## How to set the strain along [001] under uniaxial stress so that RbNaHI (P4mm) reaches a chosen volume per atom

We want the strain along [001] under uniaxial stress at which RbNaHI (P4mm) has a volume per atom of 35.06 Å³, give or take 0.04 Å³. The runs below use SevenNet-0 in SevenNet. The settings available are -1, 0, +1 and +2 %. No other values can be run.

Starting at 0 %, the run gives 35.36 Å³.

The value so far is too high. Since stretching a crystal usually gives it more volume, the next setting to try is -1 %, and that gives 35.08 Å³. That meets the target within the tolerance, and the search ends here.